Calculations with PBEsol in the unnamed plane-wave code were made for one candidate after another, to find among 10 crystals that contain iridium one with a maximum zone-centre phonon frequency without LO shift of 270 cm⁻¹ within 9 cm⁻¹.

The following table gives the mean nearest-neighbour distance of the candidates, as found in earlier calculations.

```
candidate	structure	mean nearest-neighbour distance (Å)
Ta2IrW	Heusler	2.758
LaIr5	P6/mmm	2.709
Al4GaIr5	P4/mmm	2.592
Mn2Ir7	P-31m	2.609
Al2Ir	P-62m	2.569
YIr5	P6/mmm	2.684
PtIr	P4/mmm	2.737
Ta7Ir	Pm-3	2.644
Cu2Ir	CdI2 type	2.540
AlCuIrRu	P3m1	2.574
```

The choice of candidates followed earlier results for crystals that contain iridium, in which a larger mean nearest-neighbour distance mostly came with a lower maximum zone-centre phonon frequency without LO shift.

Calculation began with LaIr5, whose maximum zone-centre phonon frequency without LO shift came out at 196 cm⁻¹.

Since the value was below the target, the search moved to a smaller mean nearest-neighbour distance with Ta7Ir, at 2.644 Å, which gave 242 cm⁻¹.

A linear estimate from the last two results placed the target near a mean nearest-neighbour distance of 2.604 Å. The closest remaining candidate was Mn2Ir7, at 2.609 Å, which gave 267 cm⁻¹.

This crystal was the one sought, and no further candidates were examined.